Setting the density of Ti3V2N5 (R-3m) by adjusting the pressure

At what pressure does Ti3V2N5 (R-3m) reach a density of 6.05 g/cm³, to within 0.02 g/cm³? Calculations with PBEsol in Quantum ESPRESSO 7.5 answer this. The set of possible runs is fixed: 0, 5, 10, 15 and 20 GPa.

We start at 15 GPa, which gives 6.12 g/cm³. As pressure raises the density, and the result so far is too high, 5 GPa is tried next. It yields 5.95 g/cm³. Drawing a straight line through the last two results puts the target at roughly 10.9 GPa. We therefore run at 10 GPa, the closest setting available, and get 6.04 g/cm³. The result lies within the tolerance, which ends the search after three runs.